### Dependence of the lattice parameter c of WTeS (R3m) on pressure

The search determines the pressure at which the lattice parameter c of WTeS (R3m) reaches 19.695 Å to within 0.020 Å, using PET-MAD-S 1.6+D3(BJ) calculations in UPET. The computed data cover only the settings 0, 0.5, 1 and 2 GPa.

At 2 GPa the result is 19.342 Å. With the current value too low, the search moves to 0.5 GPa, because pressure usually shortens the lattice parameters. This setting gives 19.696 Å. This is within the tolerance of the target, and the search ends.